Calculations with PBEsol, run in Quantum ESPRESSO 7.5, can tell us at which strain along [110] under uniaxial stress the mean nearest-neighbour distance of Li2AlRh (F-43m) comes to 2.5634 Å, within a tolerance of 0.0008 Å. It helps to keep in mind that the calculations cover just 0, +1.2, +2.4 and +3.6 %, and nothing beyond these settings.

We begin at +3.6 %, which gives 2.5530 Å.

The first run already used a setting at one end of the available range, and its result came out too low. That leaves only settings on one side to try, so the next run uses +2.4 %. It gives 2.5576 Å.

Drawing a straight line through the two most recent results points to about +0.9 %. We take the closest setting, +1.2 %, and get 2.5633 Å.

The value now falls within the accepted range around the target, so the search is complete after three runs.